Picking out one of the crystals of three elements by its band gap

Suppose we want a crystal with a band gap of 3.958 eV, give or take 0.100 eV, among 11 crystals of three elements. We calculate the band gap of the candidates one by one with HSE03, using VASP 6.6.1. Before these calculations, the structures had been relaxed with another method, PBEsol. The table below gives the known mean atomic mass of each candidate.

| candidate | structure | mean atomic mass (u) |
|---|---|---|
| BaNaP | P-62m | 63.76 |
| Cd4Te3Se | P-4m2 | 113.93 |
| Al2In3P5 | I-4m2 | 55.33 |
| Li3TlSe2 | Cmme | 63.86 |
| Sr3NCl3 | Pm-3m | 54.75 |
| HfSiO4 | Cmmm | 45.10 |
| Mg2SeS | P3m1 | 39.91 |
| InAgO2 | R-3m | 63.67 |
| AlInO3 | R32 | 37.96 |
| K2BrCl | P4/mmm | 48.39 |
| AlIn2P3 | Cc | 58.26 |

A useful guide here comes from earlier results for crystals of three elements. In these, a higher mean atomic mass is mostly found together with a smaller band gap, and we chose candidates accordingly. Our first choice is BaNaP, with a calculated band gap of 1.313 eV. That lies below the target, so we move to Mg2SeS, which has a lower mean atomic mass of 39.91 u. The calculation gives 3.675 eV. We need to bring the value up, so the next crystal should have a lower mean atomic mass. We pick AlInO3 (37.96 u) and get 4.005 eV. With this result the crystal meets the requirement, and the search stops.